Which of 14 crystals of space group R-3m has a transverse speed of sound of 3.3 km/s, within 0.2 km/s? The transverse speed of sound is calculated with PET-OMAD-S in UPET 0.3.1, one candidate at a time.

For each candidate, the mean nearest-neighbour distance was obtained in earlier calculations. The values are collected here.

```
candidate	mean nearest-neighbour distance (Å)
K3Cu3As2	2.7367
K3Cu3P2	2.6505
CdSnSe2	2.8655
ZrAl2B6	1.9839
Al3Cu	2.6358
WMoO6	1.8986
LuTlS2	2.7955
Sc2ZrB6	2.0414
K3Cu3Sb2	2.8992
Sr2IN	2.8271
Ca2BrN	2.5884
Ca2NCl	2.5413
RbLaO2	2.5938
Ta2Nb3C5	2.2161
```

Among crystals of space group R-3m, earlier results show that a larger mean nearest-neighbour distance mostly goes with a lower transverse speed of sound. We use this to choose the next candidate. Starting with K3Cu3As2, the result is 1.8 km/s. Since the result is too low, we pick a crystal with a smaller mean nearest-neighbour distance, namely Ca2NCl (2.5413 Å), and get 3.7 km/s. A straight line through the last two results puts the target at a mean nearest-neighbour distance of about 2.5824 Å. Among the candidates left, Ca2BrN comes nearest (2.5884 Å), and it gives 3.3 km/s. At 3.3 km/s, Ca2BrN meets the target, and the search ends after three runs.